Setting the band gap of Si3N4 (P6_3/m) by way of the strain along [0001] under uniaxial stress

The question is at what strain along [0001] under uniaxial stress the band gap of Si3N4 (P6_3/m) equals 3.76 eV, give or take 0.02 eV. Each run is a PBE calculation in VASP 6.6.1. Keep in mind that runs are restricted to 0, +0.75, +1.5 and +2.25 %.

The search begins at 0 %, with a result of 4.25 eV.
We started at the end of the range, and the result came out too high. That leaves settings on one side only. Next is +0.75 %, which gives 4.08 eV.
The linear estimate from the last two runs is about +2.16 %. The closest available setting is +2.25 %, and it gives 3.76 eV.
That matches 3.76 eV within the tolerance, so no more runs are needed.